### Among crystals of the ReO3 type, a crystal with the wanted elastic constant C44

We search 8 crystals of the ReO3 type for an elastic constant C44 of 71.4 GPa, within 3.0 GPa, and calculate the elastic constant C44 for one candidate at a time with PBE in CP2K.

The following table shows the volume per atom of the candidates, which earlier calculations provide.

```
candidate  volume per atom (Å³)
WO3                      13.800
YF3                      20.962
MoO3                     14.054
YBr3                     43.329
TcO3                     13.403
WSe3                     30.208
YCl3                     36.613
ReO3                     13.291
```

Earlier results for crystals of the ReO3 type show that those with a larger volume per atom mostly have a lower elastic constant C44. I use this to guide the choice.

1. We begin the search with WSe3. Its elastic constant C44 comes out as 17.0 GPa.
2. The value falls short of the target. We therefore try ReO3, which has a smaller volume per atom of 13.291 Å³, and obtain 72.6 GPa.

That is close enough to 71.4 GPa, and the search ends with this crystal.